Matching a wanted band gap within a set of crystals that contain indium

The task is to find a crystal with a band gap of 1.38 eV, within 0.06 eV. There are 15 crystals that contain indium to choose from. We calculate them one by one with r2SCAN in the unnamed plane-wave code. The mean atomic mass is already known for every candidate. The table lists it.

\begin{tabular}{lr}
\hline
candidate & mean atomic mass (u) \\
\hline
AlGaInAs3 (C222\_1) & 72.72 \\
In4Co7Au (P2/m) & 89.07 \\
YScInN3 (Amm2) & 48.45 \\
GaInN2 (Cm) & 53.14 \\
InCu2Ag (P4/mmm) & 87.45 \\
GaInAsP (P-4m2) & 72.61 \\
InAg7 (Fm-3m) & 108.74 \\
In7Ag (P-6m2) & 113.95 \\
InAu7O4 (C2/m) & 129.80 \\
GaIn4AsP4 (R3m) & 72.78 \\
La2Ga5In5Co (I-4m2) & 96.88 \\
La12Mg2InPb (P1) & 127.35 \\
Cs2InBiBr6 (Fm-3m) & 106.90 \\
InP (WC type) & 72.90 \\
AlGa4InAs3P3 (P1) & 61.53 \\
\hline
\end{tabular}

For crystals that contain indium, earlier results link mean atomic mass and band gap. Where the mean atomic mass is higher, the band gap is mostly smaller. This helps us pick candidates. Our first choice is La12Mg2InPb. The calculated band gap is 0.00 eV. This lies below the target. So we move to a lower mean atomic mass. GaInN2 has 53.14 u and gives 0.81 eV. The result is too low. A crystal with a lower mean atomic mass should help. We choose YScInN3, at 48.45 u, and get 1.41 eV. So this is the crystal we were looking for.